This memo tracks a search: for BiFeO3 (R3c), what biaxial strain in the (11-20) plane brings the volume per atom to 12.45 Å³ within 0.03 Å³? Each run uses r2SCAN in the unnamed plane-wave code. For this study, runs are limited to -2, -1, 0, +1 and +2 %, with nothing in between.

The first run, at -1 %, gives 12.30 Å³. So far the result is too low. We know that stretching a crystal usually gives it more volume, so that points to 0 % as the next setting. It gives 12.45 Å³. The search ends here, since this is within the tolerance. Total: two runs.